We search 15 films that contain yttrium for a surface energy of 0.749 J/m², within 0.060 J/m², and calculate the surface energy for one candidate at a time with MACE-MPA-0 in MACE.

The table below lists the mean nearest-neighbour distance for each candidate, taken from earlier calculations.

```
candidate       crystal structure    film  mean nearest-neighbour distance (Å)
Y2Si3N4O3(100)            P-42_1m   7.6 Å                                 1.75
YCu(110)                CsCl type  14.8 Å                                 2.89
YBi(001)                rock salt  19.0 Å                                 3.13
YC2(001)                   I4/mmm   9.2 Å                                 1.68
YAl2N3(110)                Cmc2_1   5.0 Å                                 1.91
YInN2(001)               I4_1/amd   4.7 Å                                 2.28
YMgAg(10-10)                P-62m   6.5 Å                                 2.91
La2LuYO6(010)                  Cm   7.6 Å                                 2.22
Y2ScGaN4(010)                  Cm   6.5 Å                                 2.03
YTe(11-20)              NiAs type   4.2 Å                                 2.98
Y2In(11-20)              P6_3/mmc   5.3 Å                                 3.22
YClO(100)                  P4/nmm   5.9 Å                                 2.35
YNiC2(010)                   Amm2   9.0 Å                                 1.80
YNi(001)                     Pnma   8.1 Å                                 2.64
Y2TeO6(10-11)                 R-3  19.5 Å                                 1.99
```

The choice follows a trend from earlier results. In films that contain yttrium, the surface energy is mostly lower when the mean nearest-neighbour distance is larger.

1. For the first candidate, YC2(001), we obtain 1.483 J/m².
2. To bring the result down, we look for a crystal with a larger mean nearest-neighbour distance. YClO(100), at 2.35 Å, gives 0.768 J/m².

This matches 0.749 J/m² within the tolerance, so the search ends here after two runs.